At which biaxial strain in the (001) plane does the volume per atom of GaIn2Sb3 (I-4m2) reach 34.6 Å³, within 0.1 Å³? I answered this with PBE calculations in VASP. Runs are possible at 0, +1, +2 and +3 % and at no other settings.

I started at +2 %, which gives 35.0 Å³.

The result so far is too high. Since stretching a crystal usually gives it more volume, I moved to +1 %, which gives 34.6 Å³.

That is within the tolerance, so the search ends here.